The aim is to find the share of Mg replaced by Zn at which Mg4SiSnO8 (F-43m) has a volume per atom of 10.60 Å³, to within 0.01 Å³. The runs use PBEsol in Quantum ESPRESSO. Only the settings 0, 25, 50, 75 and 100 % are available, so the search is limited to these values.

At 0 %, the first result is 10.44 Å³.

The value from the first run, made at the extreme setting, is too low. With only one direction left, we take 50 % next. The result is 10.55 Å³.

A straight line through the last two runs reaches the target at about 73 %. The nearest available setting is 75 %, which gives 10.60 Å³.

The value lies within the tolerance of the target, so no further runs are needed.